## Finding the biaxial strain in the (0001) plane that gives GaAl3N4 (P3m1) the wanted density

Using PW91 in SIESTA 5.4.2, we look for the biaxial strain in the (0001) plane at which the density of GaAl3N4 (P3m1) equals 3.99 g/cm³ to within 0.01 g/cm³. Keep in mind that calculations are available only at -1.5, 0, +1.5 and +3 %, so the answer has to be one of these settings.

We start at 0 % and obtain 3.90 g/cm³. So far the result is too low. Recall that stretching a crystal usually lowers its density. Following that, we try -1.5 % next and obtain 3.99 g/cm³. The answer is -1.5 %: the result there, 3.99 g/cm³, meets the target. In total, two runs were needed.